Using the unnamed code with PBEsol, runs at several settings were made to find the biaxial strain in the (001) plane at which the in-plane stress of Ba2ZrTiO6 (Amm2) is 4.28 GPa, within 0.90 GPa. Only the settings -3, -1.5, +1.5 and +3 % were available for the runs.

The search begins at -1.5 %, where the result is -4.97 GPa. Physics gives a clear hint here: more stretching needs more tensile stress. With the value too low, the next setting to try was +1.5 %, and it produced 4.42 GPa. Since this result lies within the tolerance, the search was complete after two runs.